For Mn2AlCo (F-43m), the task is to find the biaxial strain in the (110) plane at which the in-plane stress equals -4.6 GPa to within 0.8 GPa. The runs below are HSE06 calculations done in VASP. Calculations are available at -3, -1.5, +1.5 and +3 % and at no other settings.

The first run, at -3 %, gives -9.9 GPa. We know that more stretching needs more tensile stress. With the current value too low, this points to +1.5 % as the next setting, which gives 2.7 GPa. Following a straight line through the last two points, the target should lie near -1.1 %. So the next run is at -1.5 %, the closest setting, and gives -4.7 GPa. This meets the tolerance, and the search finishes.